# Tuning the band gap of TaVMoO8 (Cm) through the biaxial strain in the (100) plane

To find the biaxial strain in the (100) plane at which TaVMoO8 (Cm) attains a band gap of 1.314 eV, within 0.007 eV, we performed a series of r2SCAN calculations with VASP. Since runs are possible only at -4.5, -3, -1.5 and 0 %, the answer is restricted to these values.

At −4.5 %, the initial run gives 1.162 eV. With the first run at the edge of the range giving too low a value, the search could continue in one direction only, and the run at −3 % then gave 1.288 eV. Although the change went the right way, it was too small, and the next calculation was therefore made further on, at 0 %. It yields 1.333 eV. A straight line through the last two results reaches the target at about −1.3 %. The nearest available setting is −1.5 %, which gives 1.315 eV. The result is thus within the tolerance, and the search concluded after four runs in total.

A complete record of the runs discussed above is given in the table that follows, in the order of their execution.

\begin{tabular}{lr}
\hline
strain (\%) & band gap (eV) \\
\hline
-4.5 & 1.162 \\
-3 & 1.288 \\
0 & 1.333 \\
-1.5 & 1.315 \\
\hline
\end{tabular}